**Searching crystals of space group Fm-3m that contain oxygen for a wanted longitudinal speed of sound**

Among 10 crystals of space group Fm-3m that contain oxygen, we look for a longitudinal speed of sound of 9.179 km/s. Anything within 0.080 km/s will do. The longitudinal speed of sound comes from SevenNet-0+D3(BJ) calculations in SevenNet, done for one candidate after another. Each candidate's mean atomic mass is known in advance. The table gives it:

```
candidate  mean atomic mass (u)
SrTi2PbO6                    49
Ba2NbAlO6                    49
NaTi2BiO6                    42
Ba2TiPbO6                    63
Ba2TaAsO6                    63
NaCeTi2O6                    35
BaSrZr2O6                    50
Ba2ScNbO6                    51
Ba2TaAlO6                    58
NaScTi2O6                    26
```

Among crystals of space group Fm-3m that contain oxygen, a higher mean atomic mass mostly goes with a lower longitudinal speed of sound. This guides our choice.

First up: NaTi2BiO6. We get a longitudinal speed of sound of 6.971 km/s. With the result below the target, the search moved to NaScTi2O6, whose mean atomic mass is lower at 26 u, and obtained 9.220 km/s. We have found the crystal we were looking for. The search is over.